Finding the biaxial strain in the (10-10) plane that gives BaO (NiAs type) a chosen density

The biaxial strain in the (10-10) plane is adjusted until the density of BaO (NiAs type) lies within 0.010 g/cm³ of 6.600 g/cm³. Each run uses LDA as implemented in SIESTA. The available runs cover the settings -3, -2, -1 and 0 %. No other setting can be run.

The initial setting is 0 %. It gives 6.536 g/cm³.

It is known that stretching a crystal usually lowers its density. With the current value too low, this fixes the side on which the next setting lies. The run at -2 % gave 6.679 g/cm³.

A linear estimate from the last two results points to about -0.9 %. The run at -1 %, the closest available setting, gives 6.607 g/cm³.

The result meets the target of 6.600 g/cm³ within the tolerance. No further run is needed, and the search ends after three runs.